Calculations with PBEsol in VASP were used to find the pressure at which Li5Cl2F3 (R-3m) has a volume per atom of 10.982 Å³, within 0.050 Å³. The accessible settings are restricted to 0, 1.5, 3 and 6 GPa.

The initial run at 0 GPa resulted in 11.273 Å³. So far the result is too high. It is known that pressure lowers the volume per atom. The search therefore moves to 3 GPa. There the value is 10.692 Å³. The last two runs define a straight line that meets the target at roughly 1.5 GPa. The nearest setting we could use was 1.5 GPa, and it gave 10.962 Å³. This lies within the tolerance of the target value. No further runs are needed.